## The biaxial strain in the (001) plane at which ZrO2 (P2_1/c) reaches a target mean nearest-neighbour distance

The aim here is to find the biaxial strain in the (001) plane that gives ZrO2 (P2_1/c) a mean nearest-neighbour distance of 2.0513 Å within 0.0030 Å. All calculations were done with PBEsol in Quantum ESPRESSO. Only -2, -1, 0, +1 and +2 % can be used as settings.

I started at +2 %, which gives 2.1111 Å. The value so far is too high. Since stretching a crystal usually moves its atoms apart, I moved to +1 %, which gave 2.0985 Å. Drawing a straight line through the two most recent results puts the target at roughly -2.7 %. The nearest setting I can use is -2 %. It gives 2.0520 Å. The value is within the tolerance, so the search was complete after three runs.